A screen of crystals with the rock-salt structure by density

This brief searches 10 crystals with the rock-salt structure for one whose density is 6.881 g/cm³, to within 0.200 g/cm³. Each candidate is calculated in turn with rSCAN, using GPAW. The candidates and their known values of the mean atomic mass are given below.

| candidate | mean atomic mass (u) |
|---|---|
| LiI | 67 |
| KH | 20 |
| KBr | 60 |
| RbF | 52 |
| InAs | 95 |
| GaAs | 72 |
| ZnO | 41 |
| YBi | 149 |
| InP | 73 |
| KF | 29 |

The choice here is guided by earlier results for crystals with the rock-salt structure: a higher mean atomic mass mostly comes with a higher density. The search begins with YBi. Its density is 7.823 g/cm³. Too high. A lower mean atomic mass should help, so InAs (95 u) comes next and yields 6.882 g/cm³. This is the crystal that was sought, and no further candidates need to be checked.